Of 8 silver-doped crystals, one was sought with a change in volume per atom of 2.33 %, within 0.10 %. The change in volume per atom was calculated candidate by candidate, using PBEsol in the unnamed code. Known from previous calculations, the distance to the site's neighbours of the candidates was as follows.

| candidate | crystal structure | defect | mean distance to neighbours (Å) |
|---|---|---|---|
| CdHgTeS | R3m | Ag-doped, cell of 28 atoms | 2.630 |
| Na2Be2O3 | P2_1/c | Ag-doped, cell of 28 atoms | 2.324 |
| HfPbO3 | R3c | Ag-doped, cell of 30 atoms | 2.623 |
| HgS | zinc blende | Ag-doped, cell of 54 atoms | 2.474 |
| Ti4O5 | I4/m | Ag-doped, cell of 36 atoms | 2.274 |
| BaNiO3 | P6_3mc | Ag-doped, cell of 30 atoms | 2.078 |
| ThPd | Pnma | Ag-doped, cell of 32 atoms | 3.053 |
| In2AuSn2 | C222 | Ag-doped, cell of 30 atoms | 2.867 |

The next candidate was chosen using earlier results for silver-doped crystals, in which a larger distance to the site's neighbours mostly came with a smaller change in volume per atom.

Started with Ag-doped HfPbO3, which gave -2.27 %. Below target, so the search went to Ag-doped BaNiO3, whose distance to the site's neighbours of 2.078 Å is smaller. Result: 2.92 %. Result too high. Moved to a larger distance to the site's neighbours with Ag-doped Ti4O5 (2.274 Å): 2.29 %. With 2.29 %, Ag-doped Ti4O5 was close enough to 2.33 %. The search ended after three runs.